For FeCo (C2/m), we need the share of Co replaced by Ni at which its lattice parameter c comes to 8.019 Å within 0.001 Å. We find it with EAM runs in LAMMPS 22 Jul 2025. Runs can only be done at 0, 8.33, 12.5 and 25 %.

A first run at 12.5 % returns 8.025 Å.

This lies above the target. A second run at 8.33 % sets the direction and gives 8.023 Å.

The direction was right, so we push on to 0 %, which gives 8.019 Å.

Since this falls within the tolerance, no further run is needed.